Here we search among 14 crystals of three elements for a crystal with a density of 5.781 g/cm³, give or take 0.300 g/cm³. Each candidate is calculated separately with PET-MAD-S 1.6 in UPET 0.3.1. For each candidate the mean atomic mass is known in advance, as the following table shows.

<table>
<tr><th>candidate</th><th>structure</th><th>mean atomic mass (u)</th></tr>
<tr><td>ZnCd2N2</td><td>I4/mmm</td><td>64</td></tr>
<tr><td>Bi2SeO2</td><td>I4/mmm</td><td>106</td></tr>
<tr><td>Nb6AlGa</td><td>Pm-3</td><td>82</td></tr>
<tr><td>LuAl3C3</td><td>P6_3/mmc</td><td>42</td></tr>
<tr><td>BaLiAs</td><td>P-6m2</td><td>73</td></tr>
<tr><td>Si4GeC3</td><td>P3m1</td><td>28</td></tr>
<tr><td>Si2GeN4</td><td>Imma</td><td>26</td></tr>
<tr><td>Ta2InC</td><td>P6_3/mmc</td><td>122</td></tr>
<tr><td>Al7As6P</td><td>R3</td><td>48</td></tr>
<tr><td>MgZnO2</td><td>P-3m1</td><td>30</td></tr>
<tr><td>Ge2BC2</td><td>I4/mmm</td><td>36</td></tr>
<tr><td>Ga3SbN4</td><td>P-43m</td><td>48</td></tr>
<tr><td>HfNbN2</td><td>P6_3/mmc</td><td>75</td></tr>
<tr><td>Cu2AgSn</td><td>P3m1</td><td>88</td></tr>
</table>

A helpful pattern comes from earlier results for crystals of three elements: when the mean atomic mass is higher, the density is mostly higher too. We use this to decide where to look.

A first calculation for Ge2BC2 gives 4.926 g/cm³.

This is too low, so we next try a crystal with a higher mean atomic mass: LuAl3C3, whose mean atomic mass is 42 u. It gives 5.737 g/cm³.

This crystal therefore meets the target of 5.781 g/cm³ within the tolerance, and the search stops after two runs.